Using PBEsol in Quantum ESPRESSO, we look for the pressure that brings the volume per atom of MgTiO3 (R-3c) to 9.89 Å³, within 0.03 Å³. We treat the settings as a discrete list: 0, 3, 6 and 12 GPa. A run at any value outside this list is not possible.

We start with 0 GPa and obtain 10.19 Å³. So far the result is too high. We know that pressure lowers the volume per atom. This points us to 6 GPa, and the run there gives 9.90 Å³. That meets the target: at 6 GPa the value is 9.90 Å³.